# Search over share of Fe replaced by Ni for a target net spin moment per atom in Al3Fe5 (Cmmm)

We looked for the share of Fe replaced by Ni at which Al3Fe5 (Cmmm) has a net spin moment per atom of 1.576 μB, to within 0.050 μB, using HSE06 in the unnamed code. All calculations started from structures that had been relaxed with PBEsol. Calculations could be set up at 0, 20, 60 and 80 % and at no other settings.

We started at 20 %, which gave 1.278 μB. Too low. With only one point the direction was unclear, so we ran a second calculation at 60 %, which gave 0.815 μB.

Wrong direction. We switched to the other side with a run at 0 %, which gave 1.573 μB. That result met the target of 1.576 μB, and no further runs were made.